# Finding the strain along [010] under uniaxial stress that sets the minimum direct gap of MgSiO3 (Cmcm)

Target: a minimum direct gap of 5.15 eV for MgSiO3 (Cmcm), within 0.02 eV. Setting: strain along [010] under uniaxial stress. Method: PBEsol in FLEUR. The structures come from an earlier relaxation with r2SCAN. Calculations are available only at -1, 0, +1 and +2 %.

A first run at 0 % yields 5.04 eV. Too low so far. With one run, the way is unclear. We test -1 %, which gives 5.14 eV. This value is close enough to 5.15 eV. The search is complete after two runs.